**A search among sheets that contain scandium for a prescribed ionisation energy**

Calculations with PBE in GPAW 26.7.0 are used to identify which of 9 sheets that contain scandium has an ionisation energy of 5.55 eV, within 0.09 eV. The candidates are treated one at a time. The table below gives, for each candidate, the band gap from earlier calculations.

| candidate | band gap (eV) |
|---|---|
| Sc2SnTe4 | 0.637 |
| ScCl3 | 3.909 |
| Sc2Te3 | 0.592 |
| ScBiS3 | 2.130 |
| Sc2Ge2S5 | 1.048 |
| Sc2BiSbTe4Se2 | 0.666 |
| Sc4Se3O3 | 0.829 |
| Sc2Se2S | 1.316 |
| ScFeCl6 | 0.850 |

For sheets that contain scandium, earlier results indicate that the ionisation energy is mostly higher where the band gap is larger. The choice of the next candidate follows this. A first calculation for ScFeCl6 yields 7.46 eV. This is too high, so a crystal with a smaller band gap is taken next: Sc2SnTe4, whose band gap is 0.637 eV. It gives 5.16 eV. A straight line through the last two results puts the target at a band gap of about 0.673 eV. Of the remaining candidates, Sc2BiSbTe4Se2 comes nearest (0.666 eV), and it gives 5.29 eV. This is too low, so a crystal with a larger band gap is taken next: Sc4Se3O3, whose band gap is 0.829 eV. It gives 5.49 eV. This identifies the crystal sought, after four runs.